The aim was to find, among 13 crystals that contain hafnium, a crystal whose mean nearest-neighbour distance is 2.288 Å to within 0.020 Å. Each candidate was calculated separately using MACE-MPA-0 in MACE.

For guidance, the table gives the known mean atomic mass of every candidate.

| candidate | mean atomic mass (u) |
|---|---|
| Ba2ZrHfAs4 (P4mm) | 105.51 |
| HfSn2O6 (I4/mmm) | 56.88 |
| Zr3HfS8 (Pmmm) | 59.05 |
| Hf2SiC (Pmmn) | 99.27 |
| ZrHf2C3 (P-3m1) | 80.71 |
| ZrHf2Pb3O9 (Cm) | 80.92 |
| Hf2TaC2N (P-3m1) | 95.99 |
| ZrHf2C2N (P3m1) | 81.04 |
| HfTiSiSnO8 (Pmmm) | 41.76 |
| HfAl (P4/mmm) | 102.74 |
| CaHfSnPbO6 (F-43m) | 64.05 |
| HfW2MoN4 (P-3m1) | 87.27 |
| Hf4Mo2BN (P-3m1) | 116.33 |

As a guide, earlier results for crystals that contain hafnium suggest that a higher mean atomic mass usually goes with a larger mean nearest-neighbour distance, and candidates are chosen on that basis. Starting with HfSn2O6, the result is 2.199 Å. The value is too low. Moving to a higher mean atomic mass, the next candidate was CaHfSnPbO6, with 64.05 u, and it gave 2.223 Å. Draw a straight line through the last two points. It reaches the target at a mean atomic mass of roughly 83.47 u. ZrHf2C2N, at 81.04 u, is the closest match left. It gives 2.292 Å. This crystal is accordingly the one that was being looked for, and no further candidates need to be examined.